The goal was to identify which of 8 sheets that contain selenium has an electron affinity of 4.393 eV to within 0.060 eV. For this purpose, the electron affinity was calculated with r2SCAN+D3(BJ) in GPAW 26.7.0, one candidate after another. Prior to these calculations, the crystal structures were relaxed with PBE+D3(BJ).

Earlier calculations provide the band gap for each candidate, and these values are collected in the following table.

| candidate | form | band gap (eV) |
|---|---|---|
| GeSnSe4 | 3 layers | 0.220 |
| SnSe2 | 2 layers | 0.890 |
| Bi2Te2Se | single layer | 1.196 |
| Sb2Se3 | single layer | 0.830 |
| Al2SeS | single layer | 2.400 |
| GeSn2Se6 | single layer | 0.605 |
| InSe | single layer | 2.045 |
| GaSe | single layer | 2.543 |

For sheets that contain selenium, a larger band gap has mostly been found alongside a smaller electron affinity in earlier results, which informed the order in which candidates were examined. For the first candidate, GaSe, we obtain an electron affinity of 3.607 eV. This is below the target, so we turned to a crystal with a smaller band gap, namely InSe (2.045 eV), which gives 4.253 eV. As the value lies below the target, the search continued with Bi2Te2Se, which has a smaller band gap of 1.196 eV and gives 4.385 eV. This crystal is therefore the one sought, and the search ended after three runs.